## Finding the share of Na replaced by Ba that gives NaHO (P2_1/m) a chosen maximum gap near the Fermi level

Here the task is to find the share of Na replaced by Ba that brings the maximum gap near the Fermi level of NaHO (P2_1/m) to 2.420 eV, with a tolerance of 0.020 eV. The runs are done with r2SCAN in VASP. The runs I have available cover 0, 6.25, 12.5 and 25 % and nothing in between.

My first calculation is at 6.25 %. It gives 3.043 eV.
The value is too high. With only one run I cannot yet tell in which direction to move, so I make a second run at 12.5 %, which gives 2.420 eV.
This is close enough to the target of 2.420 eV, and the search ends after two runs.